Our target is a volume per atom of 9.76 Å³ for Ti5CN4 (I4/m), within 0.02 Å³. We vary the biaxial strain in the (001) plane and calculate each setting with r2SCAN in VASP 6.6.1. The answer has to come from a fixed set of settings, because runs are possible only at -0.8, 0, +0.8 and +1.6 %.

The first run, at 0 %, gives 9.65 Å³.

The value so far is too low. Since stretching a crystal usually gives it more volume, we move to +1.6 %, which gives 9.88 Å³.

A straight line through the last two runs reaches the target at about +0.77 %. The nearest available setting is +0.8 %, which gives 9.76 Å³.

This is within the tolerance, so the search stops here.